Finding a crystal with a given formation energy among crystals of 5 elements

A crystal with a formation energy of -2.77 eV/atom, within 0.10 eV/atom, was sought among 11 crystals of 5 elements. The formation energy was calculated for one candidate after another with r2SCAN in VASP 6.6.1.

From earlier calculations, the following values of volume per atom are available for the candidates:

```
candidate,volume per atom (Å³)
CaMgInAgSe4 (I-4),29.24
BaNaZrBiO6 (P4_2/mmc),14.50
Mg2Hg2Ge3PbAs8 (C2),26.13
Ga4In2Sb3AsP2 (P1),26.58
KLaZrSnO6 (P-42_1m),13.59
KNa2TaNb2O9 (Pm),12.56
CdCu2SnSe2S2 (Pc),22.83
Zn2CdHg5Se4S4 (Amm2),25.90
AlGa2InSb3P (Pm),28.21
TiSn3TeSe3S4 (Cm),25.55
Cu2HgPbSeS3 (Cc),22.96
```

In the search, use was made of earlier results for crystals of 5 elements, which show that a higher formation energy is mostly found together with a larger volume per atom.

The search was started with AlGa2InSb3P, which gave -0.24 eV/atom. Too high a result was obtained, and the next candidate, BaNaZrBiO6, was picked for its smaller volume per atom of 14.50 Å³. Its result is -2.44 eV/atom. The result exceeded the target, and KNa2TaNb2O9, whose volume per atom was 12.56 Å³, was chosen for its smaller volume per atom. It gave -2.83 eV/atom. This crystal is therefore the one that was looked for, and the search was ended there.